Question: at which share of O replaced by N does the gap between filled and empty levels of SnSiO4 (Cmmm) reach 3.757 eV, within 0.009 eV? We answer it with calculations using mBJ in VASP. All structures were first relaxed with r2SCAN. The calculations here then started from them. The available settings are 0, 6.25, 12.5 and 25 %. There are no runs at any other setting.

The first run is at 25 % and gives 3.864 eV.

Too high at an extreme setting means the search can only move one way. The next run uses 12.5 % and returns 3.779 eV.

Same direction, one step further: 0 %, with 3.688 eV.

Between 0 % and 12.5 % the result crosses the target. So 6.25 % next, giving 3.734 eV.

No available setting hits 3.757 eV within the tolerance. The two neighbours 6.25 % and 12.5 % bracket it, and of these 12.5 % is closer, at 3.779 eV. Linear interpolation between them puts the target at about 9.4 %.